**Finding the biaxial strain in the (001) plane that gives Na2WO4 (spinel) a chosen density**

The question is at which biaxial strain in the (001) plane the density of Na2WO4 (spinel) reaches 4.96 g/cm³. A tolerance of 0.01 g/cm³ is allowed. Calculations with PBEsol in SIESTA answer it. The search is limited to the settings 0, +0.8, +1.6 and +2.4 %.

The first run is at +0.8 %. It gives 5.07 g/cm³.

The value so far is too high. We know that stretching a crystal usually lowers its density. The next setting is therefore +2.4 %. It gives 4.96 g/cm³. This is close enough. The search is complete after two runs.